The density of ZrTiPb2O6 (Pmm2) was to be brought to 8.22 g/cm³, within 0.01 g/cm³, by choosing the biaxial strain in the (100) plane. Each run used LDA in CP2K. Runs were possible only at -1, -0.5, 0, +0.5 and +1 %.

At 0 %, the first run gave 8.19 g/cm³. It is known that stretching a crystal usually lowers its density. Because the current value was too low, −1 % was chosen next. It gave 8.29 g/cm³.

A straight line through the two latest runs gave about −0.30 % for the target, so the next run was at −0.5 %, the closest available. It gave 8.24 g/cm³. No available setting satisfied the tolerance. The two neighbouring runs, −0.5 % and 0 %, enclosed 8.22 g/cm³ between them. The nearer result belonged to −0.5 % (8.24 g/cm³), and linear interpolation indicated about −0.30 %.

The runs were carried out in the following order.

| strain (%) | density (g/cm³) |
|---|---|
| 0 | 8.19 |
| −1 | 8.29 |
| −0.5 | 8.24 |